This search determines the biaxial strain in its plane that brings the mean nearest-neighbour distance of MoSeS (single layer) to 2.451 Å, within 0.002 Å. Calculations use SCAN and are performed in VASP 6.6.1. Runs are available only at the following settings: -3, -1.5, 0, +1.5 and +3 %.

At 0 %, the calculated value is 2.440 Å. As stretching a crystal usually moves its atoms apart, a value that is too low indicates on which side to continue. The next run uses +1.5 % and yields 2.450 Å. This is within the tolerance, and the search ends.